**Determination of the strain along [100] under uniaxial stress yielding a specified mean nearest-neighbour distance for VWC (Pmn2_1)**

For VWC (Pmn2_1), the strain along [100] under uniaxial stress that brings the mean nearest-neighbour distance to 2.046 Å within 0.001 Å was sought through calculations with PBE in GPAW 26.7.0. Runs are restricted to the settings -1.6, -0.8, 0, +0.8 and +1.6 %.

Initially, a value of 2.055 Å was obtained at +0.8 %. The result up to this point was too high. This, together with the fact that stretching a crystal usually moves its atoms apart, led to −0.8 % being calculated next, and 2.045 Å was obtained. The value agrees with the target of 2.046 Å within the tolerance, and the search was therefore stopped after two runs.